The question considered here is the biaxial strain in the (001) plane at which Hf2TiNbN4 (Pmn2_1) attains a density of 10.599 g/cm³, with a tolerance of 0.030 g/cm³. Calculations with PET-OMAD-S, carried out in UPET 0.3.1, are used to answer it. Calculations are available only at -2, -1, 0, +1 and +2 %.

At -1 %, the starting point, the calculation gives 10.949 g/cm³. Stretching a crystal usually lowers its density, as is known. As the value so far is too high, the search continues with +1 %, which produces 10.659 g/cm³.

The change was in the right direction, though insufficient. Continuing further, a run at +2 % gives 10.518 g/cm³. Although 10.599 g/cm³ lies between the results for +1 % and +2 %, which are adjacent among the available settings, both results lie outside the tolerance. The best available setting is therefore +1 %, with 10.659 g/cm³. Linear interpolation between the two gives approximately +1.4 % as the point where the target would be met.

The table below summarises every run described above, in the sequence in which it was performed.

| strain (%) | density (g/cm³) |
|---|---|
| -1 | 10.949 |
| 1 | 10.659 |
| 2 | 10.518 |